For AlGaAg2O4 (P-6m2), we look for the biaxial strain in the (10-10) plane that gives an in-plane stress of 4.24 GPa, accepting a deviation of 0.50 GPa. The runs are done with VASP at the PBE level. For this question, only the settings -1.6, -0.8, +0.8 and +1.6 % are open to us in the runs.

The starting point is −1.6 %, with a result of −6.09 GPa.
Known from physics: more stretching needs more tensile stress. With the current value too low, the search moves to +0.8 % and obtains 2.68 GPa.
The last two runs, joined by a straight line, point to roughly +1.23 %. At +1.6 %, the nearest setting available, the result is 5.14 GPa.
No available setting meets the tolerance. The target of 4.24 GPa falls between the results for the neighbouring settings +0.8 % and +1.6 %, yet both miss it by too much. Closest is +1.6 %, which gave 5.14 GPa. Interpolating linearly between the two results, the target would be reached at about +1.31 %.